Which of the crystals that contain chromium has the wanted maximum atomic spin moment?

The aim here is to find, among 9 crystals that contain chromium, one with a maximum atomic spin moment of 2.4 μB to within 0.1 μB. Each candidate is calculated in turn using PBE in the unnamed code.

From earlier calculations, we have the following values of volume per atom for the candidates.

```
candidate   structure  volume per atom (Å³)
TaCr5N6            Cm                   8.6
ZrTiCrN3         P3m1                  10.1
Eu2MnCrBi4       Imm2                  28.1
CrSb2          I4/mcm                  20.5
VCr2AlO6           R3                   9.7
Cr2MoN3          Immm                   9.3
ZrNbCrN3         P3m1                  10.6
NbCr3C4          Pmmm                   9.4
Cr2AuRuO4        C2/m                  11.7
```

Earlier work on crystals that contain chromium suggests a helpful rule for them: where the volume per atom is larger, the maximum atomic spin moment is mostly larger as well. This guides the choice.

1. We begin with ZrNbCrN3, whose maximum atomic spin moment comes out as 2.0 μB.
2. The last result is too low, which points to a crystal with a larger volume per atom. For Cr2AuRuO4, with 11.7 Å³, we get 2.4 μB.

This crystal fits the target of 2.4 μB, which ends the search.